**Finding the biaxial strain in the (100) plane that gives SiGeO4 (P-42_1m) the volume per atom we want**

Our goal here is a volume per atom of 8.756 Å³ for SiGeO4 (P-42_1m), within 0.020 Å³. We vary the biaxial strain in the (100) plane and calculate each setting with rigid-ion Morse in LAMMPS. We can only run calculations at -2.4, -1.2, 0, +1.2 and +2.4 %, so those are the settings we have to work with.

Running first at -2.4 %, we get 8.635 Å³. Right now we are too low. Here the physics helps: stretching a crystal usually gives it more volume. That points us to -1.2 %, which gives 8.757 Å³. We are within the tolerance now, so we can stop. In total it takes two runs.